The task is to find, among 13 crystals of four elements, one with a mean nearest-neighbour distance of 2.155 Å ± 0.030 Å. Candidates are calculated one after another with PET-OMat-S in UPET 0.3.1. The following table lists the candidates with their mean atomic mass, which is known beforehand.

```
candidate    structure  mean atomic mass (u)
MgCdHF3           Cmcm                 32.45
BaLaBiCl8           C2                 69.89
Zn2Cd2Se3S        Fmm2                 78.07
GaInAg2Te4        Ama2                113.84
LaZnFeO4           R3m                 46.30
Hf2Nb2CrN5      I4/mmm                 66.48
HfTi3Si4Ge4         C2                 60.41
RbInCuN2         P-4m2                 58.37
TaCoRhIr          Pmmm                133.75
MgPb2Se2S         P3m1                104.78
BaSrTa2O6       P4/mmm                 68.28
Ga2InBSb4         P3m1                 94.01
MgPb2Se2S        P-3m1                104.78
```

For crystals of four elements, earlier results suggest that the mean atomic mass and the mean nearest-neighbour distance mostly rise together. Candidates with a higher mean atomic mass are therefore expected to have a larger mean nearest-neighbour distance.

GaInAg2Te4 is calculated first, and its mean nearest-neighbour distance is 2.728 Å. The value is too high. We move to a lower mean atomic mass and take Hf2Nb2CrN5 (66.48 u), which gives 2.151 Å. With this the search is complete. This crystal meets the target of 2.155 Å within the tolerance.